# Volume per atom of CoNi4Si10 (R-3m) tuned by strain along [0001] under uniaxial stress

Task: find the strain along [0001] under uniaxial stress at which the volume per atom of CoNi4Si10 (R-3m) reached 13.24 Å³, within 0.01 Å³. Calculations were run with MACE-MPA-0 in MACE. The runs were limited to -2.25, -1.5, -0.75 and 0 %. No other settings were possible.

The first run, at -1.5 %, gave 13.27 Å³.

The value so far was too high. Since stretching a crystal usually gives it more volume, the next run used -2.25 %, on the side this pointed to, and gave 13.24 Å³.

That met the target within the tolerance. The search was closed after two runs.